Among 16 films that contain indium, we look for one with a band gap of 1.25 eV, to within 0.06 eV. Each candidate is calculated in turn with r2SCAN, using the unnamed plane-wave code. Earlier calculations give the mean nearest-neighbour distance of each candidate, as listed below.

```
candidate          crystal structure    film  mean nearest-neighbour distance (Å)
InNiPdSb(100)                 Pmn2_1   3.6 Å                               2.4796
ScIn3C3(11-20)                 P-6m2   7.6 Å                               2.0814
In2GeTe(110)                   I-42d   6.8 Å                               2.7057
GaInF6(11-20)                    R-3   7.8 Å                               1.8741
In3AsP2(110)                    P4mm  11.3 Å                               2.5776
Al3InSb3As(11-20)                R3m  17.3 Å                               2.5857
In5AsP3N(010)                   Imm2   6.1 Å                               2.4325
InN(10-10)                  wurtzite  15.3 Å                               2.1218
Y3In2N5(11-20)                  R-3m   6.9 Å                               2.2130
GaInO3(001)                     C2/m   5.9 Å                               1.8813
Sc4AlInN6(010)                  C2/m   9.4 Å                               2.0656
Sc4InN5(110)                  I4/mmm   6.8 Å                               2.2059
AlGaIn2Sb4(010)                   Cm   9.1 Å                               2.6997
In2BAs3(100)                    Imm2   3.9 Å                               2.2089
InPt3(111)                Cu3Au type  11.5 Å                               2.7957
YSc2InN4(100)                  I-4m2   4.6 Å                               2.1777
```

In earlier results for films that contain indium, the mean nearest-neighbour distance and the band gap mostly move in opposite directions: a larger mean nearest-neighbour distance tends to come with a smaller band gap. This informs which candidate we take. Our first choice is InPt3(111). The result is 0.00 eV. Too low. The next candidate, InNiPdSb(100), has a smaller mean nearest-neighbour distance of 2.4796 Å and gives 0.00 eV. The result falls short of the target. Next comes YSc2InN4(100), with a smaller mean nearest-neighbour distance of 2.1777 Å, and it gives 1.29 eV. With this crystal the target of 1.25 eV is met, and the search ends after three runs.